Our aim is a mean nearest-neighbour distance of 2.3460 Å for Zn2CdHgS4 (P3m1), within 0.0040 Å, by choosing the pressure. We find the right setting through PBE calculations done with VASP 6.6.1. Keep in mind that runs are possible at 0, 2, 4, 6 and 8 GPa and at no other settings.

At 0 GPa, the first calculation yields 2.4340 Å. We know that pressure usually brings the atoms closer together. With the current value too high, this points to 4 GPa as the next setting, and the run there gives 2.3871 Å. A linear estimate from the last two runs points to about 7.5 GPa. The nearest setting we can use is 8 GPa, and it gives 2.3485 Å. This value is close enough to the target, so the search is finished.